**Screening crystals that contain molybdenum for a target effective hole mass**

The question is which of 14 crystals that contain molybdenum has an effective hole mass of 0.94 mₑ, within 0.01 mₑ. The effective hole mass is calculated with r2SCAN+rVV10 in VASP, one candidate at a time. Before these calculations, the structures had been relaxed with a different method, r2SCAN+D3(BJ).

From earlier calculations we already know the minimum direct gap of each candidate:

| candidate | minimum direct gap (eV) |
|---|---|
| MoSeS (C2/m) | 1.6 |
| WMo3S8 (Imm2) | 1.7 |
| WMo3Se2S6 (Cm) | 1.6 |
| Mo4Se3S5 (Cm) | 1.5 |
| Mo4Se7S (Cm) | 1.5 |
| WMoSe2S2 (Cm) | 1.6 |
| Mo2Se3S (P-3m1) | 1.5 |
| VReMo2S8 (Imm2) | 1.2 |
| WMo3Se2S6 (Pmm2) | 1.4 |
| WMoS4 (Pmmn) | 1.7 |
| Mo2SeS3 (P2_1/m) | 1.5 |
| WMo3Se4S4 (P3m1) | 1.0 |
| WMo3S8 (Cm) | 1.6 |
| WMo3Te2S6 (Imm2) | 0.7 |

A rule of thumb from earlier work on crystals that contain molybdenum: where the minimum direct gap is larger, the effective hole mass is mostly smaller. This guides the choice here.

Starting with WMo3Se2S6 (Pmm2), the result is 0.76 mₑ. Too low. A smaller minimum direct gap should help, so WMo3Se4S4 is next, with a minimum direct gap of 1.0 eV, and it gives 0.94 mₑ. So this crystal is the one, found after two runs.